### Locating a target longitudinal speed of sound among crystals that contain sulfur

For a set of 13 crystals that contain sulfur, a candidate with a longitudinal speed of sound of 4.481 km/s, within 0.080 km/s, was sought. The calculations were performed with LAMMPS 22 Jul 2025 and Stillinger-Weber, one candidate at a time.

The mean nearest-neighbour distance of each candidate, as known from earlier calculations, is listed in the following table.

| candidate | structure | mean nearest-neighbour distance (Å) |
|---|---|---|
| ZnCd8Hg3Se10S2 | P1 | 2.56 |
| ZnHg3Se2S2 | P3m1 | 2.51 |
| Hg3TeS2 | I-4m2 | 2.59 |
| Cd6Te3Se2S | P3m1 | 2.65 |
| Zn5HgTeS5 | P3m1 | 2.39 |
| Zn6Te3Se2S | P3m1 | 2.50 |
| Zn5Te2SeS2 | R3m | 2.45 |
| CdHg2Se2S | Imm2 | 2.57 |
| Zn3Cd2Se2S3 | R3m | 2.41 |
| Cd6SeS5 | P31m | 2.53 |
| Hg3TeSeS | P3m1 | 2.62 |
| Cd2SeS | Pmn2_1 | 2.55 |
| Hg6Te3Se2S | P3m1 | 2.65 |

For crystals that contain sulfur, earlier results indicate that the longitudinal speed of sound is mostly lower when the mean nearest-neighbour distance is larger. This relation was applied in selecting the candidates.

1. The first candidate was Zn3Cd2Se2S3, for which a longitudinal speed of sound of 4.919 km/s was obtained.
2. As the value was too high, Zn5Te2SeS2 was taken next because of its larger mean nearest-neighbour distance of 2.45 Å. A value of 5.328 km/s was obtained.
3. The value for Zn5Te2SeS2 runs against the assumed trend and lies further from the target, which shows that more than the mean nearest-neighbour distance is involved. Further candidates were considered. A crystal with a larger mean nearest-neighbour distance was required, since the result was too high. For Cd6SeS5, with 2.53 Å, the calculation yielded 4.748 km/s.
4. According to a linear estimate, the target corresponded to a mean nearest-neighbour distance of about 2.57 Å. The next candidate was CdHg2Se2S (2.57 Å), which gave 3.507 km/s.
5. Fitting a straight line to the last two results pointed to a mean nearest-neighbour distance of about 2.54 Å. Next was Cd2SeS, with 2.55 Å, the nearest available. Result: 4.448 km/s.

This crystal matches the target of 4.481 km/s within the tolerance and was accordingly taken as the result of the search.